For VAl3 (I4/mmm), the share of Al replaced by Zn is varied until the maximum instantaneous d-shell moment lies within 0.04 μB of 1.82 μB. The maximum instantaneous d-shell moment at each setting is calculated with PBEsol+DMFT in w2dynamics 1.1.5 on the bands of Quantum ESPRESSO 7.5. Crystal structures were taken from earlier PBEsol relaxations. The DMFT results are for the paramagnetic state at 600 K. Runs are available only at 0, 16.7, 50, 83.3 and 100 %.

Run 1 at 100 %: 3.17 μB. The first result, obtained at the outermost setting, exceeds the target. All remaining settings therefore lie in one direction, and the next run, with 50 %, gives 2.26 μB.

A straight line through the last two runs reaches the target at about 26 %. The nearest available setting, 16.7 %, gives 1.93 μB. A linear estimate from the last two runs puts the target near 6 %. The closest setting available is 0 %, and it yields 1.84 μB. The value falls inside the tolerance, and the search ends here.